## Screening crystals that contain cadmium by band gap

The task is to find, among 9 crystals that contain cadmium, one whose band gap is 0.45 eV within 0.04 eV. The band gap comes from PBEsol calculations in the unnamed plane-wave code, run for one candidate at a time. Here is the mean nearest-neighbour distance of each candidate, taken from earlier calculations:

<table>
<tr><th>candidate</th><th>structure</th><th>mean nearest-neighbour distance (Å)</th></tr>
<tr><td>ZnCd5O6</td><td>Cm</td><td>2.159</td></tr>
<tr><td>Mg2ZnCdO4</td><td>P3m1</td><td>1.992</td></tr>
<tr><td>BaCd</td><td>CsCl type</td><td>3.594</td></tr>
<tr><td>ZnCdSeS</td><td>Pmm2</td><td>2.418</td></tr>
<tr><td>LaCdPd</td><td>P-62m</td><td>2.918</td></tr>
<tr><td>MgZn4CdO6</td><td>Cm</td><td>1.981</td></tr>
<tr><td>Sr2Cd5Pt5</td><td>Amm2</td><td>2.801</td></tr>
<tr><td>Zn3CdAg3Sn</td><td>Pmm2</td><td>2.726</td></tr>
<tr><td>Lu2CdSiO6</td><td>R-3</td><td>1.923</td></tr>
</table>

For crystals that contain cadmium, earlier results link a larger mean nearest-neighbour distance to a smaller band gap in most cases. This is used to pick the next candidate. The search begins with Mg2ZnCdO4, which gives 0.95 eV. That is too high, so the next pick has a larger mean nearest-neighbour distance: ZnCdSeS, with 2.418 Å. It gives 0.91 eV. Too high. The next candidate is Zn3CdAg3Sn, whose mean nearest-neighbour distance is larger at 2.726 Å, and it gives 0.00 eV. The closest we got was 0.00 eV for Zn3CdAg3Sn. Based on the computed values and the rule the search followed, the mean nearest-neighbour distance we are looking for should lie between 2.418 Å and 2.726 Å. There is no untried candidate in that range, so the search stops here.